Using PBEsol in VASP 6.6.1, I looked for the strain along [111] under uniaxial stress at which the mean nearest-neighbour distance of BP (zinc blende) equals 1.9598 Å to within 0.0007 Å. The settings available to me were limited to -0.75, 0, +0.75 and +1.5 %.

At 0 %, the result is 1.9577 Å. So far the value was too low. It is well established that stretching a crystal usually moves its atoms apart, so the next setting to try was +1.5 %, and it gave 1.9611 Å. A straight line through the last two runs reaches the target at about +0.93 %. The nearest setting available is +0.75 %, and it gives 1.9594 Å. This is within the tolerance, so the search is over.